This record follows a search through 9 crystals that contain nitrogen for a band gap of 1.163 eV, within 0.050 eV. Each candidate is calculated in turn with LDA, using Elk 10.4.9. Before these calculations, all structures had been relaxed with PBE.

The mean atomic mass of each candidate is already known and is listed below.

```
candidate         mean atomic mass (u)
ZrN (rock salt)                   52.6
ScGaN2 (R-3m)                     35.7
Y2ScInN4 (Pmmm)                   49.2
Zr2NCl (P-6m2)                    58.0
Hf2WMoN4 (P-6m2)                  86.6
NaFeN (P6_3mc)                    30.9
SrCaNCl (R3m)                     44.3
YIn2N3 (Immm)                     60.1
InAlN2 (P4/mmm)                   42.5
```

In earlier results for crystals that contain nitrogen, the band gap was mostly smaller when the mean atomic mass was higher. The next candidate is chosen with this in mind. First we calculate YIn2N3, which gives 0.255 eV. The value lies below the target. The next candidate, ScGaN2, has a lower mean atomic mass of 35.7 u and yields 1.356 eV. A linear estimate from the last two results points to a mean atomic mass of about 40.0 u. The closest candidate left is InAlN2, at 42.5 u. It gives 1.041 eV. No candidate was found. Going by the results collected and the rule used to choose candidates, a crystal that meets the target would have a mean atomic mass between 35.7 u and 42.5 u. None of the candidates still untried falls there. The best result, 1.041 eV, belongs to InAlN2.